One candidate at a time, HSE06+D3 calculations in VASP give the mean nearest-neighbour distance of 11 crystals that contain mercury, until one reaches 2.13 Å within 0.04 Å. Already known for every candidate is the mean atomic mass, listed here:

| candidate | structure | mean atomic mass (u) |
|---|---|---|
| HgS | Pnma | 116 |
| GaHgCl4 | P-1 | 69 |
| HgH4C3I2N | P-1 | 46 |
| HgSe | P3_221 | 140 |
| HgF | I4/mmm | 110 |
| HgH6C2 | P2_1/c | 26 |
| HgCl | I4/mmm | 118 |
| HgS | P3_221 | 116 |
| HgBr | I4/mmm | 140 |
| HgCl2 | Pnma | 90 |
| HgH4C3NCl2 | P-1 | 30 |

In crystals that contain mercury, the mean nearest-neighbour distance is mostly larger when the mean atomic mass is higher, as earlier results show. The search uses this trend to pick candidates.

First calculated is HgH6C2. Its mean nearest-neighbour distance comes out as 1.20 Å.

The result lies below the target. Next is HgF, whose mean atomic mass of 110 u is higher, and the calculation gives 2.14 Å.

This crystal meets the target of 2.13 Å, found after two runs.